Calculations with PBEsol in Quantum ESPRESSO serve to find the strain along [001] under uniaxial stress at which the mean nearest-neighbour distance of HfNbCr2Mo4 (P4/mmm) equals 2.6829 Å within 0.0005 Å. Calculations are available only at -1, 0, +1 and +2 %.

The initial run at +2 % yields 2.6900 Å. The result is too high, and because stretching a crystal usually moves its atoms apart, the search moves to +1 %, where the value is 2.6862 Å. A linear estimate from the last two runs puts the target near +0.1 %. The closest setting available is 0 %, which gives 2.6828 Å. This falls within the tolerance, which concludes the search.

The following table gives all runs in the order of their execution.

| strain (%) | mean nearest-neighbour distance (Å) |
|---|---|
| 2 | 2.6900 |
| 1 | 2.6862 |
| 0 | 2.6828 |